Matching a target effective electron mass within a set of crystals of three elements

The task is to identify, among 8 crystals of three elements, a crystal whose effective electron mass equals 0.563 mₑ within 0.020 mₑ. Calculations are performed with r2SCAN in VASP 6.6.1 for one candidate at a time. Earlier calculations provide the band gap for every candidate, and these values are collected in the table below.

| candidate | band gap (eV) |
|---|---|
| MgCdO2 (R3m) | 1.184 |
| LiInS2 (I4_1/amd) | 1.379 |
| CaSiF6 (Fm-3m) | 8.301 |
| Zn4Te3Se (P-4m2) | 1.613 |
| CaZnO2 (Cmmm) | 2.123 |
| Mg4Te3Se (P-4m2) | 2.784 |
| GaPO4 (I-4) | 5.526 |
| Li3PO4 (Pnma) | 6.790 |

For crystals of three elements, earlier results indicate that a larger band gap mostly comes with a larger effective electron mass, so the next candidate is picked accordingly. We begin with Li3PO4, and the calculation gives 0.645 mₑ. The result is above the target, so we continue with GaPO4, a candidate with a smaller band gap (5.526 eV), and obtain 0.549 mₑ. With this value inside the tolerance, the crystal sought has been found, and the search ends after two runs.